Target: a Fermi velocity of 4.63 ×10⁵ m/s for TiNbGe2 (Cmmm), tolerance 0.01 ×10⁵ m/s. Variable: pressure. Calculations: r2SCAN in GPAW. Calculations can be carried out for 0, 2.5, 5, 7.5 and 10 GPa only, and at no other setting.

A first calculation at 0 GPa returns 4.38 ×10⁵ m/s. The extreme setting used first gave a value below the target, so the search continues on one side only, with 5 GPa. The result is 4.50 ×10⁵ m/s. From a straight line through the two latest results, the target falls at roughly 10.4 GPa. The closest available setting is 10 GPa. It yields 4.63 ×10⁵ m/s. Result accepted: 4.63 ×10⁵ m/s at 10 GPa. This meets the target after three runs.